Search for a specified minimum direct gap among sheets that contain germanium

Among 12 sheets that contain germanium, a crystal with a minimum direct gap of 1.09 eV within 0.08 eV is sought. The minimum direct gap is obtained for one candidate after another from r2SCAN+rVV10 calculations in the unnamed code.

The candidates and their mean nearest-neighbour distance, as obtained in earlier calculations, are listed in the table below.

| candidate | form | mean nearest-neighbour distance (Å) |
|---|---|---|
| GeSnO2 | single layer | 2.032 |
| ZnGeSn2O4 | single layer | 2.001 |
| Ge2Sb4Te7Se | single layer | 2.933 |
| GeSnI2Br2 | 3 layers | 2.922 |
| GeBi2Te3Se | single layer | 2.960 |
| GeSb2Te3Se | single layer | 2.907 |
| Y2GeI2 | 3 layers | 2.992 |
| GeSb2Te2S2 | single layer | 2.781 |
| Ge2SnSe3S3 | single layer | 2.493 |
| TiGeO3 | single layer | 1.913 |
| GeBi2Te2Se2 | single layer | 2.902 |
| MgGeSn2O4 | single layer | 2.013 |

For sheets that contain germanium, earlier results indicate that the minimum direct gap is mostly smaller where the mean nearest-neighbour distance is larger. This trend is used to select the next candidate. The initial candidate is TiGeO3, which gives 2.31 eV. The result lies above the target, so Ge2SnSe3S3 is taken next because of its larger mean nearest-neighbour distance of 2.493 Å. It gives 1.19 eV. With the result too high, a candidate with a larger mean nearest-neighbour distance is selected, namely GeSb2Te2S2 at 2.781 Å. It yields 1.08 eV. The crystal sought has thus been found after three runs.